Finding a crystal with a wanted Debye temperature among crystals that contain magnesium

Which of these 15 crystals that contain magnesium reaches a Debye temperature of 715 K, to within 20 K? To find out, we run SevenNet-l3i5 calculations in SevenNet, one crystal after another. To guide the choice, here is the known mean atomic mass of each candidate.

```
candidate	structure	mean atomic mass (u)
MgZn4O5	R-3m	36.6
MgAl2O4	spinel	20.3
MgTiSnO5	Cmc2_1	33.9
Na4MgCdCl8	P2/m	36.6
BaMg4Si3	P4/mmm	39.9
MgAl2Se4	spinel	56.3
Mg4SiSnO8	P3m1	26.6
MgCd2S3	P3m1	57.6
Mg2ZnHgO4	P4mm	47.3
Mg2ScGa3O8	R-3m	30.8
MgZnCdSe3	P3m1	73.2
MgGa3Ni4	R-3m	58.5
MgZnGe4O10	Amm2	33.8
MgCdO2	P4/nmm	42.2
Mg2ZnCdSe4	C2/m	67.8
```

Earlier results for crystals that contain magnesium show that those with a higher mean atomic mass mostly have a lower Debye temperature. This guides which candidate to try next.

Our first calculation is for Mg2ZnCdSe4, with a result of 216 K. The result is below the target. Next is Mg4SiSnO8, whose mean atomic mass is lower at 26.6 u, and it comes out at 424 K. Since we fell short, the next choice is MgAl2O4, with a lower mean atomic mass of 20.3 u. Its result is 812 K. The search ends here without a match. Based on the results so far and the rule that guided the search, the wanted crystal should have a mean atomic mass between 20.3 u and 26.6 u, but none of the untried candidates falls in that range. The closest result came from MgAl2O4, at 812 K.